## The biaxial strain in the (001) plane that brings GeO2 (rutile) to the wanted minimum direct gap

At what biaxial strain in the (001) plane does GeO2 (rutile) reach a minimum direct gap of 1.49 eV, to within 0.02 eV? I run PBE+D3(BJ) calculations in VASP 6.6.1 to answer that. I can run the calculations at -3.6, -2.4, -1.2 and 0 % and at no other settings.

The first result, at 0 %, is 1.38 eV.

A value below the target came from the very first run, which used an extreme setting. Only the settings on the opposite side are left, and -1.2 % is tried next, giving 1.50 eV.

It falls within the tolerance, which ends the search after two runs.